The search concerns 10 sheets that contain chlorine, of which one with an electron affinity of 3.1 eV (within 0.1 eV) is wanted. Each electron affinity is calculated separately with HSE06@PBE in GPAW. Relaxation of the structures had been carried out beforehand with rev-vdW-DF2. For each candidate, the band gap from earlier calculations is shown in the table.

| candidate | form | band gap (eV) |
|---|---|---|
| MgCl2 | 2 layers | 7.3 |
| PbCl2 | parallel, Cl over a deeper Cl | 3.9 |
| Ge2NCl | 2 layers | 1.3 |
| CaCl2 | 5 layers | 7.0 |
| CdSnCl4 | single layer | 3.9 |
| Ag2ReCl6 | single layer | 2.5 |
| MoCl3 | single layer | 1.7 |
| ZnCl2 | 4 layers | 5.7 |
| WCl2O2 | 2 layers | 3.3 |
| GeSnPCl | 2 layers | 1.4 |

It is known from earlier results for sheets that contain chlorine that the electron affinity is mostly smaller when the band gap is larger. The search is directed accordingly.

As the first candidate, WCl2O2 is calculated, and its electron affinity comes out as 5.7 eV. This is too high, so a crystal with a larger band gap is taken next: MgCl2, with 7.3 eV. It gives 1.9 eV. A band gap of about 6.0 eV is estimated for the target by a straight line through the last two points. ZnCl2, with 5.7 eV, comes nearest and yields 3.1 eV. The target value of 3.1 eV is reached with this crystal, after three runs in total.